This memo sets out a search among 9 crystals that contain indium for a formation energy of -2.1823 eV/atom within 0.1000 eV/atom, calculating one candidate at a time with PBEsol in the unnamed plane-wave code. For guidance, the mean atomic mass of each candidate, already known, is tabulated below.

| candidate | structure | mean atomic mass (u) |
|---|---|---|
| AlGaInN3 | P6_3mc | 42.26 |
| MgHfIn2O6 | P-3m1 | 52.84 |
| Ga3InO6 | R3 | 42.00 |
| GaIn4AsP4 | R3m | 72.78 |
| Mn3In2Re3C2 | Pmmm | 97.71 |
| Y2GaInO6 | P-6m2 | 45.83 |
| InAuSn | R-3m | 143.50 |
| AlGa2InSe6 | R3 | 75.51 |
| AlInBSb3 | Cm | 86.32 |

Earlier results for crystals that contain indium show that those with a higher mean atomic mass mostly have a higher formation energy. This guides the choice of candidates.

1. We began with Y2GaInO6, which gives -2.7032 eV/atom.
2. The value falls short of the target. We therefore moved to GaIn4AsP4, whose mean atomic mass is higher at 72.78 u, and obtained -0.2155 eV/atom.
3. From the last two results, a linear estimate puts the target at a mean atomic mass of roughly 51.47 u. Among those left, MgHfIn2O6 is nearest with 52.84 u. It yielded -2.2412 eV/atom.

This is the crystal sought, and the search ends after three runs.